The question here is which biaxial strain in the (001) plane gives CsCl (CsCl type) a strain normal to the plane of -0.6 %, to within 0.1 %. Calculations with AM05, run in SIESTA, are used to answer it. The possible settings for a run are limited to -1.5, -0.75, +0.75 and +1.5 %, so the answer has to be found among these values.

Run 1 is made at -0.75 %. It gives 0.3 %. The value so far is too high. Since a crystal that is stretched in a plane usually gets thinner across it, the next run moves to +1.5 %, which gives -0.6 %. With this the target of -0.6 % is met within the tolerance, and the search is complete.